At what share of Zn replaced by Cd does the formation energy of MgZn2O3 (Cm) reach −1.670 eV/atom, to within 0.020 eV/atom? We answer this with calculations using SevenNet-l3i5 in SevenNet. Only the settings 0, 25, 50, 75 and 100 % are open to calculation, and no values in between can be tried.

Starting at 0 %, we find −1.840 eV/atom.

Starting at an end of the range gave a value that was too low. That leaves a single direction to search in, and the next choice is 50 %. It yields −1.680 eV/atom.

This meets the tolerance, and no further runs are needed.